Among 13 crystals of two elements, we look for one with an effective electron mass of 0.95 mₑ within 0.03 mₑ. The effective electron mass is calculated for one candidate at a time with PBEsol in VASP.

For each candidate, the minimum direct gap has been calculated before. These values are summarised in the table that follows.

| candidate | structure | minimum direct gap (eV) |
|---|---|---|
| In2Te5 | I4/m | 0.83 |
| Os2Si3 | P-4c2 | 0.77 |
| HfO2 | Pbcn | 4.69 |
| Si11Ge3 | Imm2 | 0.37 |
| SiSe2 | P3_221 | 1.60 |
| CaSe | CsCl type | 0.62 |
| CdSe | P6_3mc | 0.48 |
| CsO | Immm | 1.78 |
| TiO2 | P3_221 | 3.47 |
| KI | rock salt | 3.86 |
| ZnO | P6_3/mmc | 0.94 |
| Al2S3 | R-3c | 2.69 |
| Cu2S | Pn-3m | 1.37 |

We rely on a trend found in earlier results for crystals of two elements. A larger minimum direct gap there mostly comes with a larger effective electron mass. This trend informs which candidate to try.

1. Candidate 1 is SiSe2. Its effective electron mass is 0.42 mₑ.
2. Too low a result calls for a larger minimum direct gap. The candidate KI, at 3.86 eV, gives 0.32 mₑ.
3. The value for KI went the wrong way. This shows that the minimum direct gap is not the only factor. Since the value is too low, HfO2 is taken next for its larger minimum direct gap of 4.69 eV. The result is 0.95 mₑ.

The result agrees with the target of 0.95 mₑ within the tolerance. This crystal is the one looked for.